This part concerns La2MnNiS6 (Fm-3m). Using PBEsol calculations in VASP 6.6.1, I search for the pressure at which its density is 5.504 g/cm³, give or take 0.020 g/cm³. Runs are possible only at 0, 2.5, 5 and 7.5 GPa, so the answer has to come from these settings.

My first calculation was at 0 GPa. The result is 5.264 g/cm³. The value so far was too low. Since pressure raises the density, I moved to 2.5 GPa, on the side this points to, and obtained 5.391 g/cm³. The linear estimate from the last two runs is about 4.7 GPa. At 5 GPa, the nearest setting I can use, the result is 5.507 g/cm³. This result lies within the tolerance, and I ended the search at this point.